Matching a target band gap among crystals of space group R-3m that contain oxygen

This search uses HSE06 in the unnamed code to calculate the band gap of 12 crystals of space group R-3m that contain oxygen, one at a time, until one comes to 4.7 eV within 0.2 eV. The structures used here had been relaxed beforehand with a different method, PBEsol. Each candidate's mean atomic mass is already available. Here they are.

```
candidate  mean atomic mass (u)
InCuO2                       53
NiO                          37
LiGaO2                       27
YAuO2                        79
Mg6ZnO7                      23
HfSn3O8                      55
LiAlO2                       16
BaPbO2                       94
Mg3Zn2O5                     28
LiCoO2                       24
LiInO2                       38
BaHgO2                       92
```

The choice is guided by a trend seen earlier for crystals of space group R-3m that contain oxygen: those with a higher mean atomic mass tend to have a smaller band gap.

1. The search opens with HfSn3O8, and the result is 2.5 eV.
2. The result is below the target. Moving to a lower mean atomic mass, we try Mg3Zn2O5 (28 u), which gives 4.7 eV.

This crystal meets the target, so the search is done.